We search 11 crystals of three elements for a band gap of 4.22 eV, within 0.10 eV, running AM05 in SIESTA 5.4.2 for one candidate at a time. These calculations start from structures that had already been relaxed with HSE06.

The mean atomic masses of all candidates are available beforehand and listed here:

\begin{tabular}{lrr}
\hline
candidate & structure & mean atomic mass (u) \\
\hline
HfTi3O8 & Immm & 37.5 \\
GaCuO2 & R-3m & 41.3 \\
GaAgTe2 & I-42d & 108.2 \\
ZrSnO4 & P-42\_1m & 45.7 \\
ZrSnO4 & Pmm2 & 45.7 \\
K2CO3 & P6\_3/mcm & 23.0 \\
Au2MoO4 & spinel & 79.1 \\
Li2CO3 & P6\_3/mcm & 12.3 \\
Al2TeSe2 & P1 & 67.9 \\
Si6GeC5 & P31m & 25.1 \\
YVO4 & I4\_1/a & 34.0 \\
\hline
\end{tabular}

Among crystals of three elements, a higher mean atomic mass has mostly gone with a smaller band gap in earlier results, and this guides which candidate we try. Candidate one: Al2TeSe2. Result: 2.17 eV. That's too low, so next is a crystal with a lower mean atomic mass: K2CO3, at 23.0 u. It gives 4.23 eV. This is the crystal we were looking for, so the search ends here.